# Looking among crystals of four elements for one with the wanted band gap

Which of these 12 crystals of four elements has a band gap of 2.617 eV, within 0.200 eV? To find out, I calculate the band gap for one candidate at a time with mBJ in VASP. I should mention that the geometries were relaxed with PBEsol before these calculations were done. The table below gives the known mean atomic mass of each candidate.

| candidate | mean atomic mass (u) |
|---|---|
| HfTiSi2O8 (I-4m2) | 34.21 |
| RbKHgO2 (Cmcm) | 71.43 |
| GeSnSe2S2 (C2) | 68.90 |
| AlGa3In2P6 (Cm) | 54.30 |
| ZrTiPb2O6 (P4/mbm) | 64.95 |
| Sr3TiMoO8 (R3m) | 41.13 |
| Al3InSb2As2 (Pm) | 73.64 |
| SrLi2SiO4 (P3_121) | 24.20 |
| YAl2InN4 (I-4) | 39.21 |
| AlInCdO4 (R3m) | 45.46 |
| Li2H2SO5 (P2_1) | 12.80 |
| ScInSi2O7 (C2/m) | 29.81 |

What helps here is that, for crystals of four elements, earlier results show a higher mean atomic mass mostly going with a smaller band gap. I picked candidates on that basis. Starting with HfTiSi2O8, the result was 3.498 eV. That is too high, so the next candidate has a higher mean atomic mass: Sr3TiMoO8, with 41.13 u. It gave 3.179 eV. A straight line through the last two results puts the target at a mean atomic mass of about 53.32 u. Of the candidates left, AlGa3In2P6 comes nearest, at 54.30 u, and it gave 2.054 eV. Drawing a straight line through the last two results, the target should lie near a mean atomic mass of 47.71 u. The closest remaining candidate is AlInCdO4 (45.46 u), which gave 2.728 eV. That matches the target of 2.617 eV within the tolerance, so this is the crystal I was looking for. It took four runs to find it.